## Screening of crystals that contain aluminium for a target minimum direct gap

Sought: a crystal, out of 11 crystals that contain aluminium, whose minimum direct gap is within 0.100 eV of 1.467 eV. Method: MS2. Program: VASP. One candidate per run. Structures: relaxed with r2SCAN prior to the calculations reported here.

Each candidate is listed with its mean atomic mass, which is already known.

```
candidate	structure	mean atomic mass (u)
Al2O3	C2/m	20.39
Al3InAs4	I-42m	61.93
AlIn2SbAs2	Imm2	88.04
LaMgAlO4	Aem2	36.31
Al2Ga3As5	I-4m2	63.77
ZnAlGaS4	I-4	41.48
La2ScAlO6	R-3	44.58
YScAlN3	C2/m	33.81
MgAl2Ga2CdO8	Imm2	32.72
YSc2AlO6	R-3	30.18
Al2BAsP2	I-4m2	33.61
```

Trend for crystals that contain aluminium from earlier results: higher mean atomic mass, mostly smaller minimum direct gap. The search follows this trend.

Al2O3 is taken first. Result: 5.430 eV.

Too high. Moving to a higher mean atomic mass, Al2Ga3As5 (63.77 u) is calculated next and gives 1.451 eV.

With a deviation from 1.467 eV inside the tolerance, this crystal is the one sought.